### Crystals that contain zirconium: selection by density of states near the Fermi level

Which of 13 crystals that contain zirconium has a density of states near the Fermi level of 1.184 states/eV per atom, within 0.020 states/eV per atom? To answer this, the density of states near the Fermi level is calculated for one candidate at a time with PBEsol in Elk 10.4.9. Structural relaxation preceded the calculations and was carried out with PBE. Each candidate's mean atomic mass, known beforehand, is given in the following table.

| candidate | structure | mean atomic mass (u) |
|---|---|---|
| ZrVSi | P4/nmm | 57 |
| ZrB2 | P6/mmm | 38 |
| ZrNiSn | P-62m | 90 |
| ZrHfN2 | P-6m2 | 74 |
| ZrVW | Imma | 109 |
| ZrTiN2 | P4/mmm | 42 |
| ZrTiN2 | R-3m | 42 |
| ZrVC2 | R-3m | 42 |
| ZrAlNi | P-62m | 59 |
| ZrC | rock salt | 52 |
| ZrWN2 | R-3m | 76 |
| ZrS | NiAs type | 62 |
| ZrRuSi2 | P4/mmm | 62 |

For crystals that contain zirconium, earlier results indicate that the density of states near the Fermi level is mostly higher where the mean atomic mass is higher. This trend guides the choice.

The first candidate is ZrWN2, with a calculated density of states near the Fermi level of 0.473 states/eV per atom. This is too low, so a crystal with a higher mean atomic mass comes next: ZrVW, whose mean atomic mass is 109 u. It gives 1.191 states/eV per atom. Since its value falls within the tolerance, this crystal is the one sought.